Finding a crystal with a wanted transverse speed of sound among crystals of space group Cm

Using PBE in the unnamed code, we calculate the transverse speed of sound of 13 crystals of space group Cm one at a time until we find one at 2.442 km/s, within 0.090 km/s.

We start from the mean nearest-neighbour distance of each candidate, which earlier calculations provide:

<table>
<tr><th>candidate</th><th>mean nearest-neighbour distance (Å)</th></tr>
<tr><td>Al3GaB2N6</td><td>1.719</td></tr>
<tr><td>AlGa3Sb4</td><td>2.691</td></tr>
<tr><td>Ca2Mg4AsN3</td><td>2.269</td></tr>
<tr><td>ScGa3In2N6</td><td>2.025</td></tr>
<tr><td>GaAlSb2</td><td>2.689</td></tr>
<tr><td>CdPb4Te2Se3</td><td>3.079</td></tr>
<tr><td>Mg2ZnCdO4</td><td>2.016</td></tr>
<tr><td>Al5GaSb2As4</td><td>2.513</td></tr>
<tr><td>GaInP2</td><td>2.434</td></tr>
<tr><td>Al6Sb3As2P</td><td>2.500</td></tr>
<tr><td>Sn4Te2SeS5</td><td>2.673</td></tr>
<tr><td>Al6Sb3AsP2</td><td>2.483</td></tr>
<tr><td>Al3InO6</td><td>1.833</td></tr>
</table>

Within crystals of space group Cm, earlier results link a larger mean nearest-neighbour distance to a lower transverse speed of sound in most cases. This relation shapes the choice of candidates.

The search begins with Al3InO6, with a transverse speed of sound of 4.094 km/s.

The result is above the target, which points to a crystal with a larger mean nearest-neighbour distance. Next is GaInP2 (2.434 Å), giving 3.009 km/s.

From a linear estimate through the last two points, the target corresponds to a mean nearest-neighbour distance near 2.748 Å. The closest candidate left is AlGa3Sb4, at 2.691 Å, which yields 2.383 km/s.

This crystal is the one we were looking for, so the search stops here.